This entry searches 8 crystals of space group R-3m for one with a Debye temperature of 377.9 K, allowing 9.0 K. I calculate candidates in turn with LDA, using SIESTA. The following table gives the known mean atomic mass for every candidate.

```
candidate  mean atomic mass (u)
Ge2SeS                     64.1
CaPbSe2                   101.3
YZn                        77.1
MgPbSe2                    97.4
In2CN                      63.9
Mg2ZnCdO4                  36.3
SrPbSe2                   113.2
LiAu3O2                   105.0
```

The choice is guided by earlier results for crystals of space group R-3m. In these, crystals with a higher mean atomic mass mostly have a lower Debye temperature.

First candidate: MgPbSe2, with a Debye temperature of 257.8 K. Since the value is too low, a lower mean atomic mass is needed. YZn has 77.1 u and gives 222.1 K. The result for YZn goes against the guide, so mean atomic mass cannot be the only factor. The search continues from here. Since the value is too low, a lower mean atomic mass is needed. In2CN has 63.9 u and gives 443.9 K. The last two results, on a straight line, call for a mean atomic mass near 67.8 u. Ge2SeS comes closest with 64.1 u and gives 382.8 K. The search is complete after four runs, since this crystal is the one that was looked for.